Finding the biaxial strain in the (0001) plane at which LaCl3 (P6_3/m) reaches a target minimum direct gap

Question: at which biaxial strain in the (0001) plane does the minimum direct gap of LaCl3 (P6_3/m) reach 4.67 eV, within 0.01 eV? Calculations with PBE in CP2K 2026.2 answer it. Runs are possible only at -2.4, -1.6, -0.8 and 0 %.

We start at −1.6 % and get 4.61 eV. The value lies below the target, and a single point gives no direction. We therefore try −0.8 % and get 4.55 eV. A straight line through the last two results puts the target at roughly −2.40 %. At −2.4 %, the nearest setting available, the value is 4.66 eV. The value falls within the tolerance. No further run is needed.